We look for a crystal among 10 crystals that contain oxygen with an electronic permittivity of 3.935, to within 0.100. Each run covers one candidate, with PBEsol in VASP 6.6.1.

Earlier calculations give the following minimum direct gap for the candidates:

| candidate | minimum direct gap (eV) |
|---|---|
| ZrSiO4 (I-4m2) | 3.48 |
| LaCd2SbO6 (R-3) | 1.97 |
| BNO4 (I-4) | 6.47 |
| HfTiGe2O8 (C2/m) | 1.44 |
| Lu2Si2O7 (Fd-3m) | 5.20 |
| CdGeH2O4 (Pm) | 1.47 |
| NaClO3 (P2_13) | 5.63 |
| K2TaNbO6 (P4mm) | 1.82 |
| SnSiO4 (P2_12_12) | 2.48 |
| Li2SiO3 (Cmc2_1) | 5.46 |

Earlier results show that for crystals that contain oxygen the minimum direct gap and the electronic permittivity mostly move in opposite directions: a larger minimum direct gap, a lower electronic permittivity. The choice follows this rule. The first candidate is ZrSiO4, with an electronic permittivity of 4.126. Above target. The next candidate, Lu2Si2O7, has a larger minimum direct gap of 5.20 eV and gives 4.119. Too high. We move to a larger minimum direct gap and take NaClO3 (5.63 eV), which gives 2.428. A linear estimate from the last two results places the target near a minimum direct gap of 5.25 eV. The closest remaining candidate is Li2SiO3, at 5.46 eV, which gives 2.722. With all four runs done, the search has not reached its target of 3.935. The minimum direct gap sought should fall between 5.20 eV and 5.46 eV, as the results and the search rule indicate, but the untried candidates all lie outside that range. The closest value, 4.119, belongs to Lu2Si2O7.